### Finding the biaxial strain in the (0001) plane that gives Si4SnC5 (R3m) a chosen in-plane stress

The question is which biaxial strain in the (0001) plane gives Si4SnC5 (R3m) an in-plane stress of −5.268 GPa, with a tolerance of 0.500 GPa. Runs with GFN1-xTB in tblite 0.8.0 settle it. The calculations cover only the settings -1, -0.5, +0.5 and +1 %.

At +0.5 %, the starting point, the calculation yields 2.392 GPa. The value so far is too high. Since more stretching needs more tensile stress, the next run moves to −1 %, which gives −5.103 GPa. This lies within the tolerance, and the search ends after two runs.